My question here is simple: what strain along [001] under uniaxial stress brings the volume per atom of LaC2 (I4/mmm) to 17.259 Å³, give or take 0.010 Å³? To find out, I ran MACE-MPA-0 calculations in MACE 0.3.16. The settings available to me were limited to -0.8, 0, +0.8 and +1.6 %.

I started at 0 % and got 17.165 Å³. So far the value was too low. It is well established that stretching a crystal usually gives it more volume, so the next setting to try was +1.6 %, and it gave 17.365 Å³. Fitting a straight line to the last two runs points to about +0.75 %. The nearest setting, +0.8 %, gives 17.265 Å³. This is within the tolerance, so the search is over.